Finding the pressure that gives Cu2PbPN (P4/mmm) a chosen volume per atom

This section describes a search for the pressure that brings the volume per atom of Cu2PbPN (P4/mmm) to 15.30 Å³, within a tolerance of 0.05 Å³. All runs used PBE in VASP 6.6.1. Only the settings 0, 2, 4 and 6 GPa are accessible in these calculations.

The search begins at 0 GPa, with a result of 16.41 Å³. At this point the value is too high. It is known that pressure lowers the volume per atom. Following this, we chose 4 GPa, which gives 15.63 Å³. Fitting a straight line to the last two points gives an estimate of about 5.7 GPa. The next run is at the nearest available setting, 6 GPa, and gives 15.32 Å³. This is within the tolerance of the target, and the search ends here.